The aim is to find the biaxial strain in the plane normal to [001] at which the shortest interatomic distance of P (black phosphorus) comes to 2.184 Å, within 0.002 Å, using r2SCAN+rVV10 calculations in the unnamed code. The accessible settings are limited to -3.48, -2.64, -0.56, 0 and +0.48 %, and no intermediate values can be run.

Starting at 0 %, the result is 2.213 Å. At this stage the value is too high. Given that stretching a crystal usually moves its atoms apart, -2.64 % is the setting to try next, and it gives 2.191 Å.

Next, a linear estimate through the last two runs gives about -3.48 %, so the run is made at -3.48 %, the nearest available. It gives 2.184 Å. The search is complete, since this value is within the tolerance.